**Choice of share of Ge replaced by Si for a target density of Ge (diamond)**

Runs with PET-OMAD-S in UPET determine at which share of Ge replaced by Si the density of Ge (diamond) comes to 4.5 g/cm³, within 0.2 g/cm³. Runs can be made at 0, 12.5, 50, 87.5 and 100 % and at no other settings.

The first run, at 100 %, gives 2.3 g/cm³. With the value of the first run too low at the extreme setting, the search can proceed in one direction only. It continues with 87.5 %, giving 2.8 g/cm³. By linear estimate from the last two runs, the target lies at about 45 %. The run at 50 %, the nearest setting available, gives 3.9 g/cm³. A straight line through the last two runs reaches the target at about 30 %. The nearest available setting, 12.5 %, gives 5.0 g/cm³. With the target of 4.5 g/cm³ falling between the results for the neighbouring settings 12.5 % and 50 %, and neither within tolerance, the search ends without a match. The best available setting is 12.5 %, giving 5.0 g/cm³. The target would be reached at about 30 % on a straight line between the two.